The question now is which of 13 crystals that contain tantalum has a volume per atom of 15.19 Å³, to within 0.20 Å³. I calculate the volume per atom with PBEsol in VASP, one candidate at a time.

What I have to start with is the mean atomic mass of each candidate, listed below.

| candidate | mean atomic mass (u) |
|---|---|
| ZrTaNb4N6 (P3m1) | 60.65 |
| TaWMo3N5 (P3m1) | 72.27 |
| TaCu3Te4 (P-43m) | 110.25 |
| Ta2Nb2VMoN6 (P-6) | 64.89 |
| Ta3Nb3P2N4 (P1) | 78.30 |
| TaNb5P6 (Pmm2) | 69.28 |
| TaCrN2 (Imm2) | 65.24 |
| ScTaInC (P3m1) | 88.18 |
| TaAl3Co6Ni2 (Pmm2) | 61.07 |
| TaRhWMo (F-43m) | 140.91 |
| ScTa2VO8 (Imm2) | 48.82 |
| TaNb3Co12 (Pmm2) | 72.93 |
| TaW3Mo2B2P2 (Pm) | 100.79 |

I rely on a pattern seen earlier for crystals that contain tantalum: those with a higher mean atomic mass mostly show a larger volume per atom.

The first candidate is ZrTaNb4N6. It gives 10.69 Å³. Too low, then. I move to ScTaInC, whose mean atomic mass is higher at 88.18 u, and get 16.29 Å³. From a linear estimate based on the last two results, the target should lie near a mean atomic mass of 82.77 u. The closest remaining candidate is Ta3Nb3P2N4 (78.30 u). It gives 12.40 Å³. After three runs, I have to stop the search here. From the results so far and the rule that guided it, the crystal I want should have a mean atomic mass between 78.30 u and 88.18 u, but none of the candidates I have not yet tried falls in that range. The closest I came was ScTaInC, with 16.29 Å³.